Goal for CuW (P4/nmm): find the biaxial strain in the (100) plane that gives a strain normal to the plane of 1.913 %, to within 0.200 %. Runs are done in SIESTA at the PBEsol level. Runs can be done only at -1.6, -0.8, +0.8 and +1.6 %.

Run 1, at +1.6 %, yields -1.773 %. So far the value is too low. Known from physics: a crystal that is stretched in a plane usually gets thinner across it. Next run uses -0.8 % and gives 0.981 %. Drawing a straight line through the two latest results points to roughly -1.61 %. At -1.6 %, the nearest setting, the value is 2.033 %. Close enough to 1.913 %. Stopped after three runs.

For reference, here is the full list of runs so far, oldest first.

```json
[
  {"strain (%)": 1.6, "normal strain (%)": -1.773},
  {"strain (%)": -0.8, "normal strain (%)": 0.981},
  {"strain (%)": -1.6, "normal strain (%)": 2.033}
]
```